**Finding the biaxial strain in the (0001) plane that gives Cd2SeS (P3m1) a chosen volume per atom**

Task: find the biaxial strain in the (0001) plane that brings the volume per atom of Cd2SeS (P3m1) to 26.97 Å³. The result may deviate by 0.06 Å³. We compute with MACE-MPA-0 in MACE. Only the following settings can be computed: -3.6, -2.4, -1.2 and 0 %.

The first run is at -1.2 %. It gives 27.82 Å³.

The value so far is too high. We know that stretching a crystal usually gives it more volume. The next setting is therefore -3.6 %. It gives 26.99 Å³.

The result is close enough to 26.97 Å³. No further run is needed.